## Searching crystals that contain phosphorus for a target band gap

Target: band gap of 2.67 eV ± 0.07 eV among 9 crystals that contain phosphorus. Candidates are calculated one by one with GLLB-SC in GPAW. The calculations used structures previously relaxed with PBEsol.

Each candidate's mean atomic mass is known in advance, as follows:

| candidate | structure | mean atomic mass (u) |
|---|---|---|
| LiZnPO4 | I-4 | 24 |
| Ca6SbPN2 | P4/mmm | 42 |
| AlGa3AsP3 | Cm | 50 |
| Al2Ga2SbAsP2 | Cm | 57 |
| GaAlP2 | P-4m2 | 40 |
| OsP4 | P2_1/c | 63 |
| AlInAsP | R3m | 62 |
| Mg6P3Br2Cl | R32 | 36 |
| AlGa3P4 | Pmm2 | 45 |

The choice of candidates follows a trend seen earlier for crystals that contain phosphorus. Those with a higher mean atomic mass mostly have a smaller band gap.

1. Ca6SbPN2 is calculated first and gives 1.95 eV.
2. Too low, so a crystal with a lower mean atomic mass is next: Mg6P3Br2Cl (mean atomic mass 36 u). It gives 3.05 eV.
3. Linear estimate: target near mean atomic mass 38 u. GaAlP2, at 40 u, is closest among those left and gives 2.64 eV.

This crystal meets the target within the tolerance. The search stops here.